In this example we want to find the biaxial strain in the (001) plane at which the density of SrTi2PbO6 (P4/mmm) comes to 6.76 g/cm³, within 0.01 g/cm³. We answer this with calculations using r2SCAN in VASP 6.6.1. Only -3, -2, -1 and 0 % are available as settings for the runs, and any answer must be chosen from among them.

We begin with a first run at -3 %, which gives 6.93 g/cm³. With a value that is too high, we can use what physics tells us to pick the next setting. In this case stretching a crystal usually lowers its density, which points toward -1 %, and that setting gives 6.76 g/cm³. This is close enough to 6.76 g/cm³ to count as a match, so no further runs are needed. In total we made two runs.